The target is a density of 6.21 g/cm³, with a tolerance of 0.08 g/cm³. We compute candidates from 11 crystals of space group Imm2 one after the other, using rigid-ion Morse in LAMMPS.

Each candidate comes with a known mean atomic mass, as listed here:

| candidate | mean atomic mass (u) |
|---|---|
| Mg2Zn2SiGeO8 | 29.1 |
| BaZrAl2O6 | 37.9 |
| ZrSi2GeO8 | 29.0 |
| BaAl2SnO6 | 40.6 |
| ZrSiGeSnO8 | 36.6 |
| LiTiFeO4 | 24.9 |
| BaCaSn2O6 | 51.1 |
| Si3GeO8 | 23.7 |
| CaSc2TiO6 | 27.4 |
| SrSc2TiO6 | 32.1 |
| BaSc2TiO6 | 37.1 |

Among crystals of space group Imm2, a higher mean atomic mass mostly goes with a higher density, according to earlier results. We use this to pick the next candidate.

1. The first candidate is BaSc2TiO6, and its density comes out as 4.79 g/cm³.
2. To raise the result, we pick BaCaSn2O6, whose mean atomic mass is higher at 51.1 u. The calculation gives 6.35 g/cm³.
3. To lower the result, we pick BaAl2SnO6, whose mean atomic mass is lower at 40.6 u. The calculation gives 6.10 g/cm³.

We end the search after three runs with no crystal found. Applied to the values obtained, the rule that guides the search requires a mean atomic mass between 40.6 u and 51.1 u. All untried candidates lie outside this window. The closest value is BaAl2SnO6's, 6.10 g/cm³.